In this exercise we ask at which strain along [100] under uniaxial stress the density of GaInSb2 (P-4m2) reaches 5.351 g/cm³, within 0.006 g/cm³. We answer the question with MACE-MPA-0 calculations in MACE 0.3.16. Only -2.4, -1.2, 0, +1.2 and +2.4 % are available as settings for the runs, and any answer must be chosen from among them.

As a starting point we take 0 %, and the result is 5.408 g/cm³. Since the value is too high and stretching a crystal usually lowers its density, there is no need to test settings on the other side. The next run, at +1.2 %, produces 5.381 g/cm³. A straight line through the last two runs reaches the target at about +2.5 %. The nearest available setting is +2.4 %, and it gives 5.355 g/cm³. This meets the target of 5.351 g/cm³ within the tolerance, and the search is complete.